Using VASP 6.6.1 with PBEsol, candidates from 9 crystals of space group Pm are calculated one by one until the formation energy matches -0.60 eV/atom within 0.08 eV/atom. For each candidate, the mean nearest-neighbour distance was obtained in earlier calculations. The values are collected here.

```
candidate       mean nearest-neighbour distance (Å)
Ge6Sn2TeSe7                                  2.7009
K4Na4AsPCl2                                  2.9960
Al3CoNi3Pt                                   2.4395
GePb6C                                       2.5634
Li4Cd2SiGeO8                                 1.8261
Fe3Co3Ni3Pd2Pt                               2.4739
Mg2GeSn5O8                                   2.0722
Co3Ni3Pt2                                    2.4607
Ti3VO6                                       1.9727
```

Earlier results for crystals of space group Pm show that those with a larger mean nearest-neighbour distance mostly have a higher formation energy, and this guides the choice. As a first candidate, Fe3Co3Ni3Pd2Pt gives 0.00 eV/atom. The result is too high, so the search moves to a smaller mean nearest-neighbour distance. For Al3CoNi3Pt, with 2.4395 Å, the value is -0.56 eV/atom. Since the result lies within the tolerance, the search is over and this crystal is the one sought.